## Screening crystals of space group Cm for a target formation energy

Here we look for a crystal among 8 crystals of space group Cm with a formation energy of -3.1221 eV/atom, within 0.1000 eV/atom, calculating the formation energy with PBEsol in VASP candidate by candidate. The mean nearest-neighbour distance of each candidate comes from earlier calculations and is collected in the following table.

| candidate | mean nearest-neighbour distance (Å) |
|---|---|
| HfTiN2O | 2.0244 |
| Si5GeSnPb | 2.4507 |
| MgCd2CoO4 | 2.0206 |
| LaScNb2O8 | 1.9657 |
| Zn4TeSeS2 | 2.3810 |
| Al5CoNi | 2.4971 |
| Ni3AgSn2Sb | 2.5268 |
| MgZr2ZnO6 | 2.0419 |

As a guide, earlier results show that crystals of space group Cm with a larger mean nearest-neighbour distance mostly have a higher formation energy.

Starting with Al5CoNi, the calculation gives -0.2159 eV/atom. Too high. Moving to a smaller mean nearest-neighbour distance, the next choice is LaScNb2O8 (1.9657 Å), which yields -3.1436 eV/atom. This crystal is within the tolerance, and the search is complete.